# On the biaxial strain in the (100) plane needed for a given band gap in TiO2 (P4_2/mnm)

Which biaxial strain in the (100) plane gives TiO2 (P4_2/mnm) a band gap of 1.84 eV, within 0.01 eV, is determined here by calculations with PBE in the unnamed code. Runs could be performed at -3, -1.5, 0, +1.5 and +3 % and at no other settings.

To begin with, a run at 0 % gives 1.86 eV. This is too high, and one run does not show which way to go, so a second run is made at -1.5 %. It gives 1.95 eV.

The last step went the wrong way, so the next run is at +3 %, on the other side. It gives 1.81 eV. The last two runs, joined by a straight line, point to about +2.0 %. The closest available setting, +1.5 %, gives 1.84 eV. That result is within the tolerance, and no further runs were needed.